### Identification among crystals of the NiAs type of a crystal with a given maximum zone-centre phonon frequency without LO shift

From a set of 8 crystals of the NiAs type, a crystal with a maximum zone-centre phonon frequency without LO shift of 300.2 cm⁻¹ (tolerance 2.0 cm⁻¹) is sought. The calculations are carried out with SevenNet-l3i5 in SevenNet, for one candidate at a time.

The table below shows the mean nearest-neighbour distance of each candidate, as obtained in earlier calculations.

| candidate | mean nearest-neighbour distance (Å) |
|---|---|
| CuIr | 2.667 |
| CuSn | 2.632 |
| NiS | 2.373 |
| NiSb | 2.596 |
| MnSe | 2.678 |
| NiSe | 2.499 |
| PdSe | 2.670 |
| NiTe | 2.653 |

Earlier results for crystals of the NiAs type show that those with a larger mean nearest-neighbour distance mostly have a lower maximum zone-centre phonon frequency without LO shift. This trend guides the choice of the next candidate. Calculated first, CuSn gives a maximum zone-centre phonon frequency without LO shift of 198.9 cm⁻¹. Too low. The search turns to NiS, whose mean nearest-neighbour distance of 2.373 Å is smaller, and finds 299.4 cm⁻¹. The deviation from the target is within the tolerance, which identifies this crystal as the one sought.